This workflow searches for the biaxial strain in the (0001) plane that brings the in-plane stress of FeSe (NiAs type) to −1.16 GPa (tolerance 0.08 GPa). Each run is a PET-OMat-S calculation in UPET. The permitted settings are fixed at -1.5, -0.75, +0.75 and +1.5 %, and no other values can be requested.

A first calculation at −0.75 % returns −1.01 GPa. At this point the result is too high. It is known that more stretching needs more tensile stress, so the search moves to −1.5 %, obtaining −1.40 GPa. The workflow reports no suitable setting. The target, −1.16 GPa, falls between the results of the adjacent settings −1.5 % and −0.75 %, and neither is within the tolerance. −0.75 % is the closer, giving −1.01 GPa. A linear estimate puts the crossing at about −1.04 %.